This section finds the pressure that gives LiNbO3 (R3c) an elastic constant C33 of 236 GPa. The tolerance is 2 GPa. PET-OMAD-S calculations in UPET 0.3.1 are used. Only the settings 0, 4, 8 and 16 GPa can be used.

The first run, at 0 GPa, gives 225 GPa. The first run used a setting at one end of the range. Its result was too low. Only settings on one side remain, so the next run uses 8 GPa. It gives 244 GPa. From a straight line through the last two points, the target lies at about 4.6 GPa. The run at 4 GPa gives 235 GPa. The result meets the target of 236 GPa within the tolerance. The search ends after three runs.

Table of all runs, in the order carried out:

| pressure (GPa) | C33 (GPa) |
|---|---|
| 0 | 225 |
| 8 | 244 |
| 4 | 235 |